This search looks for the share of S replaced by Se at which the band gap of Na2S (antifluorite) equals 2.01 eV within 0.02 eV. Each run is a PBEsol calculation in FLEUR. Runs are possible at 0, 25, 50, 75 and 100 %, and at no settings outside this list.

The run at 0 % comes first and gives 2.44 eV. Because the first run, at the end of the range, gave a value that was too high, I could only move in one direction. I chose 25 % and obtained 2.30 eV.

A linear estimate from the last two runs puts the target near 77 %, so I run at 75 %, the closest setting available. It gives 2.09 eV. Drawing a straight line through the last two points, I expect the target at about 94 %. The run at 100 %, the nearest setting, gives 2.01 eV. The value is within the tolerance, which completes the search in four runs.